I want to know at which thickness of a film with (10-10) faces the minimum direct gap of CdS (wurtzite) comes to 2.31 eV, within 0.03 eV. To find out, I run HSE06@PBE calculations in GPAW. For the structures themselves I relied on a prior relaxation with PBEsol. For this question, I am limited to 3.6, 7.1, 10.7 and 14.3 Å.

The first run, at 10.7 Å, gives 2.37 eV. That is too high, and a single run does not tell me which way to go, so I make a second run at 3.6 Å. It gives 2.92 eV. The last step went the wrong way, so I try 14.3 Å, on the other side. It gives 2.29 eV. That meets the target: at 14.3 Å the value is 2.29 eV.

Here, in the order in which I made them, are all the runs discussed so far.

| thickness (Å) | minimum direct gap (eV) |
|---|---|
| 10.7 | 2.37 |
| 3.6 | 2.92 |
| 14.3 | 2.29 |